The aim is to find, among 15 crystals that contain mercury, one whose maximum zone-centre phonon frequency without LO shift is 196.10 cm⁻¹ to within 20.00 cm⁻¹. Each candidate is calculated in turn with PBEsol, using VASP 6.6.1. The following table gives the known mean atomic mass of each candidate.

| candidate | structure | mean atomic mass (u) |
|---|---|---|
| HgTe | P3_221 | 164.09 |
| K2Hg2SbP | P-6m2 | 105.35 |
| ZnHgO2 | P-4m2 | 74.49 |
| Zn2HgSe3 | Imm2 | 94.71 |
| MgHg3Se2S2 | R3m | 106.02 |
| Mg5Hg3SeS7 | P3m1 | 64.17 |
| HgP2 | P4_32_12 | 87.51 |
| MgZn3HgS5 | R3m | 58.13 |
| ScGaHgO4 | R3m | 54.18 |
| Mg3Hg2O5 | R-3m | 55.41 |
| MgHgS2 | P3m1 | 72.25 |
| ZnHgSe2 | R3m | 105.98 |
| NaHgP | P6_3mc | 84.85 |
| YHg | CsCl type | 144.75 |
| MgZnHg2Se4 | Pmm2 | 100.84 |

Past results for crystals that contain mercury point the way: a higher mean atomic mass has mostly come with a lower maximum zone-centre phonon frequency without LO shift, and the choice follows from that. First up is HgTe, with a maximum zone-centre phonon frequency without LO shift of 167.19 cm⁻¹. That is too low, so a crystal with a lower mean atomic mass is next: YHg, whose mean atomic mass is 144.75 u. It gives 101.98 cm⁻¹. The result for YHg moved away from the target, against the rule of thumb, so the mean atomic mass is clearly not all that counts. We carry on with the search. Since the value is too low, ZnHgSe2 is calculated next for its lower mean atomic mass of 105.98 u. The result is 208.68 cm⁻¹. That matches the target of 196.10 cm⁻¹, and the search ends after three runs.